The question here is which of 8 crystals of space group Cm has a formation energy of −1.6777 eV/atom, within 0.0400 eV/atom. We calculate the formation energy one candidate at a time, with PBE in VASP 6.6.1. For reference, the candidates and their volumes per atom from earlier calculations are:

```
candidate     volume per atom (Å³)
Zr2Zn5Pd5                     16.5
YSc4AlN6                      11.7
Pr2Mn3Sb4S12                  22.4
In3SbAsP                      30.7
AlGa5Sb6                      30.1
Mn7CrAs4P2                    13.5
In6Te2C3S                     24.6
ZnCd4Te2Se2S                  30.0
```

For crystals of space group Cm, earlier calculations suggest that volume per atom and formation energy tend to rise together. The choice of the next candidate follows this trend.

To begin, we calculate In3SbAsP and obtain −0.1588 eV/atom. Too high, so we pick a candidate with a smaller volume per atom. YSc4AlN6 has 11.7 Å³ and gives −1.6600 eV/atom. This is the crystal we were looking for, and the search ends here.